**Screening of crystals that contain oxygen for a target density**

Which of 14 crystals that contain oxygen has a density of 3.952 g/cm³ within 0.090 g/cm³? To answer this, candidates were calculated one after another using LDA+U as implemented in Quantum ESPRESSO.

The following table gives the known mean atomic mass for every candidate.

<table>
<tr><th>candidate</th><th>structure</th><th>mean atomic mass (u)</th></tr>
<tr><td>Zn2SiO4</td><td>spinel</td><td>31.8</td></tr>
<tr><td>SrTiO3</td><td>cubic perovskite</td><td>36.7</td></tr>
<tr><td>SrZrO3</td><td>cubic perovskite</td><td>45.4</td></tr>
<tr><td>HfTiO4</td><td>I-4m2</td><td>48.4</td></tr>
<tr><td>TiO2</td><td>I4_1/amd</td><td>26.6</td></tr>
<tr><td>Ba2ZrTiO6</td><td>Fm-3m</td><td>51.0</td></tr>
<tr><td>CaTiO3</td><td>Pnma</td><td>27.2</td></tr>
<tr><td>ZnO</td><td>wurtzite</td><td>40.7</td></tr>
<tr><td>TiGeO4</td><td>Cmmm</td><td>30.7</td></tr>
<tr><td>MgZnO2</td><td>P3m1</td><td>30.4</td></tr>
<tr><td>Sr2ZrTiO6</td><td>Fm-3m</td><td>41.0</td></tr>
<tr><td>TiO2</td><td>P4_2/mnm</td><td>26.6</td></tr>
<tr><td>VCdO3</td><td>Cmmm</td><td>42.3</td></tr>
<tr><td>MgZn3O4</td><td>Pm</td><td>35.6</td></tr>
</table>

Previous results for crystals that contain oxygen show a general tendency for the density to be higher when the mean atomic mass is higher, and candidates were chosen with this in mind.

The first candidate is VCdO3, for which the density comes out at 4.518 g/cm³. Being above the target, this result points to a lower mean atomic mass. SrTiO3, with 36.7 u, was therefore calculated next and gives 5.271 g/cm³. For SrTiO3, the value departs from the target instead of approaching it. The mean atomic mass alone therefore does not account for the trend. As the result exceeds the target, we turned to TiO2 (I4_1/amd), whose mean atomic mass is lower (26.6 u). The calculated value is 3.945 g/cm³. This is the crystal sought, identified after three runs.